The target is a Fermi velocity of 8.237 ×10⁵ m/s for WMo2 (CdI2 type), with a tolerance of 0.010 ×10⁵ m/s. The setting varied is biaxial strain in the (0001) plane. Each run is an SCAN calculation in VASP. No setting other than -1, -0.5, 0, +0.5 and +1 % is open for a run.

The first calculation is done at 0 %. It gives 8.177 ×10⁵ m/s.

This is too low. One run does not show which way to go, so a second run is made at -0.5 %. It gives 8.236 ×10⁵ m/s. This is within the tolerance of the target. The search ends.